For AgInTe2 (chalcopyrite), we look for the uniaxial strain along x giving a shortest interatomic distance of 2.709 Å, accepting results within 0.001 Å. The calculations use LDA in the unnamed code. The permitted settings are fixed at -3, -2.25, -1.5, -0.75 and 0 %, and no other values can be requested.

A first calculation at −0.75 % returns 2.702 Å.

At this point the result is too low. It is known that stretching a crystal usually moves its atoms apart, so the search moves to 0 %, obtaining 2.709 Å. As this falls within the tolerance, the search is complete after two runs.